Calculations with PBE in VASP were used to find the pressure that brings the lattice parameter b of Sr2PtS2O2 (Imm2) to 4.55 Å within 0.01 Å. The computed settings are restricted to 0, 3, 6 and 9 GPa.

A first run was made at 9 GPa. It gives 4.47 Å. The value obtained so far is too low, and pressure usually shortens the lattice parameters. The search therefore moved to 3 GPa, where the result is 4.55 Å. The result agrees with the target of 4.55 Å within the tolerance, so no further runs were made.